Here is the question. Which of these 11 crystals of four elements has a mean nearest-neighbour distance of 1.67 Å, within 0.05 Å? We calculate the mean nearest-neighbour distance one candidate at a time, with PET-MAD-S 1.6 in UPET 0.3.1.

For each candidate, the mean atomic mass is already known. Here it is:

| candidate | structure | mean atomic mass (u) |
|---|---|---|
| GaIn2Sb2As | C2 | 103.0 |
| SnPb3SeS3 | Pm-3m | 114.4 |
| NaV2HO6 | R3 | 22.2 |
| Cs2CdPbI6 | Fm-3m | 134.7 |
| GeSnTeSe | Cm | 99.5 |
| LiTa2SbN4 | I-4m2 | 68.3 |
| Zr2Hf2AsC3 | R-3m | 81.3 |
| MgCdSeS | Pmm2 | 61.9 |
| BaCaTi2O6 | Fm-3m | 36.9 |
| Rb2AgBiCl6 | P4/mmm | 70.0 |
| Al3InB2N6 | Cm | 25.1 |

We can lean on earlier results for crystals of four elements. In those, the mean nearest-neighbour distance is mostly larger where the mean atomic mass is higher. So we pick candidates with that in mind.

The first candidate is GeSnTeSe. Its mean nearest-neighbour distance comes out at 2.78 Å.

That is too high. So we want a crystal whose mean atomic mass is lower. We take NaV2HO6, with a mean atomic mass of 22.2 u. It gives 1.69 Å.

That result falls inside the tolerance. The search ends here with this crystal, after two runs.